## Finding a target refractive index at 589 nm among crystals of space group P-4m2

Among 11 crystals of space group P-4m2, which one has a refractive index at 589 nm of 3.448 to within 0.040? We calculate the refractive index at 589 nm with r2SCAN in VASP, taking one candidate at a time.

The following table gives the band gap for each candidate. All values come from earlier calculations.

```
candidate   band gap (eV)
CdSnP2               0.31
CdPbP2               0.00
TlCuS2               0.00
CdSiP2               0.74
InCuSe2              0.00
CuInS2               0.35
CdGeP2               0.00
Fe4Co2SiGe           0.00
ScCuS2               1.49
YCuS2                1.61
Li4AlGaRh2           0.00
```

The search is guided by a trend seen in earlier results for crystals of space group P-4m2, namely that those with a larger band gap mostly also have a higher refractive index at 589 nm.

The search opens with Fe4Co2SiGe, which gives 3.263. The result lies below the target, and we therefore turn to a crystal with a larger band gap: CdSnP2, whose band gap is 0.31 eV. It gives 3.339. From a straight line through the two latest results, the target should be near a band gap of 0.75 eV. The nearest candidate left is CdSiP2, at 0.74 eV, with a result of 3.438. This crystal therefore meets the target of 3.448 within the tolerance, and the search ends after three runs.